### Searching among crystals that contain aluminium for a given minimum direct gap

Our task is to find, among 12 crystals that contain aluminium, a crystal whose minimum direct gap is 6.53 eV, within 0.20 eV. Each candidate is calculated in turn with HSE06, using VASP 6.6.1. The atomic positions and cell shapes come from an earlier relaxation with PBEsol.

The following table gives the mean atomic mass of all candidates, known before the search begins.

```
candidate         structure  mean atomic mass (u)
LaAlO3                P-3m1                  42.8
Al3BAs2P2              P3m1                  37.9
ScAlIn2O6             P-6m2                  39.8
GaAlP2               Pmc2_1                  39.7
Al3InO6                  R3                  29.2
AlAgS2                I-42d                  49.7
AlIn3As4                 Cm                  83.9
AlB3N4                 P3m1                  14.4
YAl2N3                 Immm                  30.8
Al2BSb2As             I-4m2                  63.9
LaAlO3     cubic perovskite                  42.8
GaAl3N4               P-43m                  25.8
```

We let earlier results for crystals that contain aluminium guide the choice. In those, a higher mean atomic mass mostly came with a smaller minimum direct gap.

Our first candidate, AlAgS2, has a minimum direct gap of 3.13 eV. We fall short of the target, so the next candidate is AlB3N4, with a lower mean atomic mass of 14.4 u. Its result is 6.44 eV. This value is within the tolerance, so this crystal is the one we wanted.